Among 10 crystals of space group Cmmm that contain aluminium, one with a density of 3.363 g/cm³ (tolerance 0.070 g/cm³) is sought. Each candidate is calculated in turn with EAM in LAMMPS 22 Jul 2025. Already available for all candidates is the mean atomic mass:

```
candidate,mean atomic mass (u)
Al7Pt,47.99
Al5Ni,32.27
Al3Ag,47.20
Al5Cu,33.08
Al3Cu,36.12
Al14NiPt,39.47
Al7Co,30.98
MgAl2,26.09
Al7Ag,37.09
Al3Ni5,46.80
```

For crystals of space group Cmmm that contain aluminium, earlier results link a higher mean atomic mass mostly to a higher density. The next candidate is picked accordingly.

Al3Ni5 comes first and yields 6.957 g/cm³. Too high. Next is MgAl2, whose mean atomic mass is lower (26.09 u). Result: 2.375 g/cm³. A straight line through the last two results puts the target at a mean atomic mass of about 30.56 u. Nearest among those left is Al7Co (30.98 u), which gives 3.245 g/cm³. Linear estimate from the last two results: mean atomic mass about 31.64 u. Closest remaining: Al5Ni at 32.27 u, result 3.673 g/cm³. After four runs, the search ends without a match for 3.363 g/cm³. By the results and the guiding rule, the mean atomic mass should fall between 30.98 u and 32.27 u. No untried candidate has a mean atomic mass there. The nearest result was that of Al7Co, at 3.245 g/cm³.